Crystals of space group R3m: which one has the wanted volume per atom

Which of 16 crystals of space group R3m has a volume per atom of 10.88 Å³, within 0.70 Å³? Candidates are calculated one at a time with PBEsol using VASP 6.6.1.

The table below gives the known mean atomic mass of every candidate.

```
candidate   mean atomic mass (u)
InBN2                         38
Ge11Pb3                      101
ZrHf2GeS8                     65
SiSn2Pb                      118
HfTiC                         79
AlIn4Sb3P2                    91
MgZnCd2Se4                    79
InB3As2N2                     41
Sr3VMnO8                      38
GaAuTe2                      130
Zn2AuIrGe2                   111
MgZn4S5                       45
ScAgO2                        46
HgPbS2                       118
LaAlO3                        43
Ba3TiMoO8                     53
```

The choice of candidate relies on earlier results for crystals of space group R3m. In those results, the volume per atom is mostly larger where the mean atomic mass is higher.

For Zn2AuIrGe2, the first candidate, the volume per atom is 17.61 Å³. This lies above the target. Next is HfTiC, whose mean atomic mass is lower, at 79 u. Its result is 14.36 Å³. By a straight line through the last two results, the target lies near a mean atomic mass of 45 u. The next candidate is MgZn4S5, with 45 u. It gives 19.86 Å³. The result for MgZn4S5 moved away from the target, against the rule of thumb. So the mean atomic mass is not all that counts. The search goes on. Since the result is above the target, the next candidate was InBN2, with a lower mean atomic mass of 38 u. This gave 10.41 Å³. This crystal meets the target. No further candidates were checked.